Among 12 crystals of four elements, the aim is one with a transverse speed of sound of 3.47 km/s, give or take 0.10 km/s. The transverse speed of sound is calculated with MACE-MPA-0 in MACE 0.3.16 for one candidate after another. As a starting point, here is the mean nearest-neighbour distance of each candidate from earlier calculations.

```
candidate           mean nearest-neighbour distance (Å)
Li2TaAsO6 (R3)                                   1.9056
AlInB2N4 (P-4m2)                                 1.7441
Ga2In2Sb3As (Pm)                                 2.6748
Al2SiGeO7 (Cm)                                   1.7146
Al5AsP3N (R3m)                                   2.2436
YScAl2N4 (P1)                                    2.0566
CdAu2Ru2Ge (P-6m2)                               2.6644
Li4SiGeS6 (Cm)                                   2.2454
Ba2TiPbO6 (P4mm)                                 2.1709
ScInSi2O7 (C2/c)                                 1.7293
Ba2HfTiO6 (P4/mmm)                               2.1967
TaCrWC (P3m1)                                    2.2801
```

A useful pattern holds for crystals of four elements in earlier results: a larger mean nearest-neighbour distance mostly comes with a lower transverse speed of sound. To begin, Ga2In2Sb3As is calculated. Its transverse speed of sound is 2.01 km/s. Since the value is below the target, Li4SiGeS6 follows, its mean nearest-neighbour distance of 2.2454 Å being smaller. It returns 2.73 km/s. The last two points suggest, along a straight line, a mean nearest-neighbour distance near 1.8041 Å. Among those left, AlInB2N4 is closest at 1.7441 Å, and its result is 4.70 km/s. By a linear estimate from the last two results, the target lies near a mean nearest-neighbour distance of 2.0571 Å. The closest remaining candidate is YScAl2N4, at 2.0566 Å, which yields 4.49 km/s. Since the value is above the target, Al5AsP3N follows, its mean nearest-neighbour distance of 2.2436 Å being larger. It returns 3.44 km/s. That matches the target of 3.47 km/s, so this crystal is the one sought.